The biaxial strain in the (0001) plane that gives TiTaNb2N4 (P3m1) a chosen volume per atom

The target is a volume per atom of 10.03 Å³ for TiTaNb2N4 (P3m1), within 0.05 Å³. The setting to vary is biaxial strain in the (0001) plane. Each run uses PBEsol in the unnamed plane-wave code. The settings at which a calculation may be performed are restricted to -3, -1.5, 0, +1.5 and +3 %.

A first calculation at -1.5 % gives 9.94 Å³. So far the result was too low. It is known that stretching a crystal usually gives it more volume. That pointed to 0 % as the next setting. The run gave 10.17 Å³. No setting meets the target of 10.03 Å³. The target lies between the results for -1.5 % and 0 %. These two settings are neighbours. Neither result is within the tolerance. The closest is -1.5 %, at 9.94 Å³. A straight line between the two results reaches 10.03 Å³ at about -0.9 %.